Matching a target maximum zone-centre phonon frequency without LO shift among crystals of four elements

The task is to find, among 10 crystals of four elements, one with a maximum zone-centre phonon frequency without LO shift of 1023 cm⁻¹ ± 30 cm⁻¹. Candidates are calculated one by one with MACE-MPA-0 in MACE. Earlier calculations give the mean nearest-neighbour distance for each candidate. They are listed below.

| candidate | structure | mean nearest-neighbour distance (Å) |
|---|---|---|
| CsCa4AsO3 | P-6m2 | 2.4239 |
| K2NbVO6 | Fm-3m | 2.1080 |
| Al4CoPtIr2 | Cmmm | 2.5497 |
| Hf2SiGeO8 | P3m1 | 1.7748 |
| Al5As2P2N | R3m | 2.2579 |
| Sc2GaInN4 | I4/mmm | 2.2027 |
| NaScNb2O6 | P4/mmm | 2.1535 |
| CrInH2O4 | Pm | 1.4158 |
| Al2Ga3SbAs4 | R3m | 2.4913 |
| Rb2Li2Br2O | I4/mmm | 2.6254 |

Earlier results for crystals of four elements show that a larger mean nearest-neighbour distance mostly goes with a lower maximum zone-centre phonon frequency without LO shift. This guides the choice among the candidates. First comes CrInH2O4, with a maximum zone-centre phonon frequency without LO shift of 2272 cm⁻¹. This is above the target. A candidate with a larger mean nearest-neighbour distance is needed, and Al5As2P2N (2.2579 Å) is chosen. It gives 671 cm⁻¹. Joining the last two results with a straight line gives a target mean nearest-neighbour distance of about 2.0728 Å. Next is K2NbVO6, the closest left at 2.1080 Å. It gives 824 cm⁻¹. By a straight line through the last two results, the target lies near a mean nearest-neighbour distance of 1.9130 Å. Hf2SiGeO8 comes closest among the rest (1.7748 Å) and gives 1024 cm⁻¹. Its value meets the target of 1023 cm⁻¹. This is the crystal that was looked for.